A screen of crystals that contain hafnium for a chosen effective hole mass

The task is to find, among 13 crystals that contain hafnium, a crystal with an effective hole mass of 2.398 mₑ, within 0.080 mₑ. Each candidate is calculated in turn with LAK in VASP 6.6.1. Structural relaxation was done in a separate step with PBEsol, ahead of these calculations. From earlier calculations we already know the band gap of each candidate:

| candidate | band gap (eV) |
|---|---|
| HfTiSn2O6 (Amm2) | 2.305 |
| ZrHf2SnO8 (Immm) | 3.515 |
| ZrHfGe2O8 (P-4m2) | 3.878 |
| BaHfTiSnO6 (F-43m) | 2.829 |
| HfSnPb2O6 (Amm2) | 3.049 |
| HfSi2GeO8 (I-4m2) | 2.490 |
| LiHfTiBiO6 (R3) | 3.187 |
| Mg2HfSnO6 (R3) | 4.419 |
| HfTiSn2Pb4O12 (I4mm) | 2.970 |
| LiHf2BiO6 (R3) | 3.668 |
| BaSr2Hf3O9 (P-3m1) | 4.530 |
| HfSnO3 (cubic perovskite) | 2.346 |
| HfTi2Pb3O9 (P4mm) | 2.171 |

Earlier results for crystals that contain hafnium show that those with a larger band gap mostly have a larger effective hole mass. We use this to guide the choice.

We start with HfTiSn2O6, whose effective hole mass comes out as 0.520 mₑ. The value falls short, so we look for a larger band gap. LiHf2BiO6 has 3.668 eV and gives 2.352 mₑ. That meets the target of 2.398 mₑ, and this crystal is the one we were after.